We want to find the biaxial strain in the (001) plane at which TiBrN (Pmmn) attains a minimum direct gap of 0.904 eV, to within 0.006 eV. This is done with a series of calculations using LDA+U in Quantum ESPRESSO. Before these calculations, the crystal structures had been relaxed with a different method, namely PBE+D3(BJ). The calculations, however, can only be carried out at -1.5, -0.75, 0, +0.75 and +1.5 %, and at no other settings.

Starting at +1.5 %, we obtain 0.882 eV. With the first setting at the end of the range giving a value that is too low, there is only one direction left in which to look. The search therefore continues with 0 %, which yields 0.936 eV. A linear estimate from the last two runs places the target at roughly +0.89 %, so the next run is at the nearest available setting, +0.75 %. It gives 0.908 eV. Since this is within the tolerance, no further runs are needed, and the search ends after three runs.